# The minimum direct gap across crystals that contain bismuth and the search for a target value

Using PBE in GPAW 26.7.0, we calculate the minimum direct gap of 12 crystals that contain bismuth one by one until a value of 2.664 eV, within 0.080 eV, is found. The crystal structures had been relaxed with PBEsol before these calculations.

The mean atomic mass of each candidate is already known and is listed below.

| candidate | structure | mean atomic mass (u) |
|---|---|---|
| Al2Ga2Bi2O9 | Pbam | 50 |
| AlBiS3 | R3c | 66 |
| Ag4Bi4Se7S | R3m | 116 |
| NaBiTeSe | P3m1 | 110 |
| GaInBi2O6 | R3 | 70 |
| KSn2BiO6 | Amm2 | 58 |
| AlBiO3 | R3c | 57 |
| LaScAlBiO6 | I-4 | 52 |
| SrMg2Bi2 | P-3m1 | 111 |
| NaBiS2 | Fdd2 | 74 |
| AgBiSe2 | R-3m | 119 |
| BaBiBrO2 | I4mm | 92 |

Earlier results for crystals that contain bismuth show that those with a higher mean atomic mass mostly have a smaller minimum direct gap. This tendency guides the choice among the candidates.

1. The first candidate is NaBiS2, with a minimum direct gap of 0.963 eV.
2. Because this is too low, the search moves to Al2Ga2Bi2O9, a crystal with a lower mean atomic mass of 50 u. Its result is 2.713 eV.

This crystal is therefore the one that was sought, and the search ends after two runs.